## Finding the biaxial strain in the (0001) plane that gives Cd4TeSe2S (P3m1) the right in-plane stress

Calculations with Stillinger-Weber in LAMMPS are used to track down the biaxial strain in the (0001) plane at which the in-plane stress of Cd4TeSe2S (P3m1) comes to -3.2 GPa, allowing a margin of 0.3 GPa. Because runs can only be performed at -3, -1.5, +1.5 and +3 %, the question comes down to choosing among these settings.

Starting at +1.5 %, the calculation returns 1.5 GPa. So far the result is too high. Physics offers a guide here: more stretching needs more tensile stress. Following that hint, the next run uses -1.5 % and yields -1.6 GPa.

On a linear estimate, the target lies at about -3.0 %. The nearest setting that can be used is -3 %, and it gives -3.4 GPa. At -3 %, with -3.4 GPa, the target is reached after three runs.